The question here is the biaxial strain in the (111) plane at which the density of K2MoCl6 (Fm-3m) comes to 2.795 g/cm³, within 0.004 g/cm³. It is answered by calculations with PBEsol in SIESTA. Calculations can be done at 0, +0.75, +1.5 and +2.25 % and at no other setting.

A first calculation at 0 % yields 2.819 g/cm³. It is known that stretching a crystal usually lowers its density. With the current value too high, the search continues at +1.5 %, which yields 2.765 g/cm³. A straight line through the two latest results crosses the target near +0.67 %. The closest available setting is +0.75 %, and it yields 2.793 g/cm³. This agrees with 2.795 g/cm³ to within the tolerance, and the search is complete.